Density of states near the Fermi level of GdScFe4 (F-43m) as a function of pressure

At which pressure does the density of states near the Fermi level of GdScFe4 (F-43m) reach 0.942 states/eV per atom, within 0.005 states/eV per atom? Calculations with PBEsol in VASP 6.6.1 are used to find out. The available settings are limited to 0, 3, 6 and 12 GPa.

We start at 0 GPa, which gives 0.989 states/eV per atom. Run one used an extreme setting, and its value was too high. That leaves settings on one side only, and 6 GPa comes next, giving 0.927 states/eV per atom.

Since the target falls between the results at 0 GPa and 6 GPa, we try 3 GPa, which lies in between. The result is 0.953 states/eV per atom. None of the available settings works. Results for 3 GPa and 6 GPa lie on either side of 0.942 states/eV per atom, and there is no setting in between. Of the two, 3 GPa is closer at 0.953 states/eV per atom, and a straight-line estimate reaches 0.942 states/eV per atom at about 4.3 GPa.